Which share of C replaced by N gives HfC (rock salt) a density of states near the Fermi level of 0.160 states/eV per atom, to within 0.009 states/eV per atom? Calculations with r2SCAN in VASP 6.6.1 are used to find out. Consider only 0, 25, 50, 75 and 100 %, since runs at any other setting are not possible here.

We begin at 0 % and obtain 0.121 states/eV per atom.

The first value is too low, and it was obtained at an end of the range. Only one direction is left. Setting 25 % gives 0.158 states/eV per atom.

This meets the target of 0.160 states/eV per atom within the tolerance. The search ends after two runs.